The biaxial strain in the (11-20) plane is adjusted until the volume per atom of Ge3Sn (R3m) lies within 0.06 Å³ of 27.04 Å³. Each run uses PBE+D3(BJ) as implemented in CP2K. Each calculation must use one of the settings -1, 0, +1 and +2 %. Settings outside this list are not available.

At 0 %, the result is 26.26 Å³. The last result was too low. The correction follows from the fact that stretching a crystal usually gives it more volume. The next run was made at +2 %. This gave 27.07 Å³. This result lies within the tolerance, so the search ends here. An interpolation between the runs places the exact value of 27.04 Å³ at about +1.93 %.